Question: which of 13 crystals of four elements has a band gap of 10.2 eV, within 0.2 eV? The band gap is calculated with B3LYP in VASP, one candidate at a time. Before these calculations, the crystal structures had been relaxed with PBE.

The mean atomic mass of each candidate is already known:

```
candidate    structure  mean atomic mass (u)
GaBSbN3           P3m1                  40.7
Na2TaNbO6       P4/mmm                  41.6
LaBeSbO         P4/nmm                  71.4
TiSnPb2O6         P4mm                  67.7
In8Sb3As3P2       P3m1                  98.2
Sr2TiSnO6         I4/m                  43.8
La2AlBiO6          R-3                  61.0
AlGaCu2O4        P-3m1                  36.0
CaLiAlF6         P-31c                  20.9
ZrPbSeO2        P4/mmm                  81.9
Cd3TeSeS          P3m1                  96.0
AlGaN2O8            C2                  21.1
AlGaIn2As4       P-42m                  78.3
```

The choice is guided by earlier results for crystals of four elements: a higher mean atomic mass has mostly come with a smaller band gap. The first candidate, GaBSbN3, gives 0.0 eV. To go up, the next choice is CaLiAlF6, whose mean atomic mass of 20.9 u is lower. It gives 10.1 eV. The result meets the target of 10.2 eV, which ends the search with this crystal.